# Search among crystals that contain selenium for a target minimum direct gap

Search over 11 crystals that contain selenium for a minimum direct gap of 1.593 eV, to within 0.050 eV. Calculations: LDA in GPAW, one crystal at a time. The candidates and their formation energies, known from earlier runs:

| candidate | structure | formation energy (eV/atom) |
|---|---|---|
| Ga2TeSe | P6_3mc | -0.402 |
| MgCd2SeS2 | P3m1 | -0.894 |
| Zn4Se3S | Cm | -0.719 |
| Sc2SeO2 | I-4m2 | -3.045 |
| LiAl2AgSe4 | I-4 | -0.830 |
| HgPbTeSe | R3m | -0.121 |
| Sc2Se3 | P-3m1 | -1.687 |
| K2PtSeS | Pmmm | -0.998 |
| Al5CuSe8 | F-43m | -0.799 |
| LiAsSe2 | Cm | -0.571 |
| SiSeS | P3m1 | -0.528 |

Within crystals that contain selenium, earlier results suggest that a higher formation energy mostly means a smaller minimum direct gap. Candidates picked with that in mind.

1. The first crystal calculated is Al5CuSe8, giving 0.831 eV.
2. That is below the target. Moved to a lower formation energy with K2PtSeS, at -0.998 eV/atom. Result: 1.607 eV.

Match found: this is the crystal that was looked for. Search closed.